Screening crystals that contain aluminium for a given bulk modulus

Candidates: 12 crystals that contain aluminium. Wanted: a bulk modulus of 59.2 GPa, allowing 0.8 GPa. Each is calculated in turn with PBE+D3 in CP2K 2026.2.

The candidates and their volumes per atom, known from earlier runs:

```
candidate      structure  volume per atom (Å³)
AlInP2               R3m                  23.2
AlGa2As2P          I-4m2                  22.4
AlBSbN             P-6m2                  18.1
Al3Sb2As           I-4m2                  27.5
Al2AsP               R3m                  21.9
Al2SbAs              R3m                  26.3
Al3InSb2As2         Pmm2                  27.8
Al2SbAs            P-4m2                  26.4
AlAs         zinc blende                  23.2
AlBAsN             P-6m2                  15.8
GaAlN2            P4/mmm                   9.0
AlInBiAs            Pmm2                  30.7
```

Earlier results for crystals that contain aluminium show that those with a larger volume per atom mostly have a lower bulk modulus. Used this to choose the next candidate. Began with GaAlN2 and got 240.5 GPa. Result above target. Next candidate AlInBiAs, whose volume per atom of 30.7 Å³ is larger. It gives 47.0 GPa. The last two results, joined by a straight line, meet the target at a volume per atom of about 29.3 Å³. Of the remaining crystals, Al3InSb2As2 (27.8 Å³) is closest. It gives 55.8 GPa. From a linear estimate the target should lie at a volume per atom of about 26.7 Å³. The nearest candidate still untried is Al2SbAs (P-4m2), at 26.4 Å³, which gives 59.4 GPa. Match found: this is the crystal that was looked for. Search closed.